I wanted to find the biaxial strain in the (001) plane at which Na2PtO3 (Fddd) has a mean nearest-neighbour distance of 2.1094 Å (tolerance 0.0010 Å), so I ran UPET 0.3.1 with PET-MAD-S 1.6 at several settings. The settings available to me are -3, -2, -1 and 0 %, and nothing in between.

Starting at 0 %, I got a value of 2.1285 Å. The value so far was too high. Since stretching a crystal usually moves its atoms apart, I knew which side to go to, and the next run at −1 % gave 2.1218 Å. The last two runs, joined by a straight line, point to about −2.9 %. I went with −3 %, the closest I could do, which gave 2.1092 Å. Close enough to the target, so I stopped here.